Which of the 11 crystals of space group Cmmm that contain fluorine has a formation energy of −2.59 eV/atom, give or take 0.04 eV/atom? I checked one candidate at a time with PBE calculations in SIESTA. Earlier calculations already give the volume per atom of every candidate, listed below.

```
candidate  volume per atom (Å³)
K2YTe2F                  31.961
MgNiF4                   11.436
AlCuF4                   12.715
LiFeF4                   11.428
GaCuF4                   13.170
MgCrF4                   12.254
YAg2Te2F                 26.608
Rb2YTe2F                 34.250
MgPdF4                   13.004
Na2YTe2F                 29.006
Li2YTe2F                 27.278
```

Earlier results for crystals of space group Cmmm that contain fluorine show that those with a larger volume per atom mostly have a higher formation energy as well, so I used that to guide the choice.

I started with GaCuF4, which gave −2.04 eV/atom.

To bring the value down, I chose LiFeF4, with a smaller volume per atom of 11.428 Å³, and it gave −2.57 eV/atom.

Since this is within the tolerance, this crystal is the answer, found after two runs.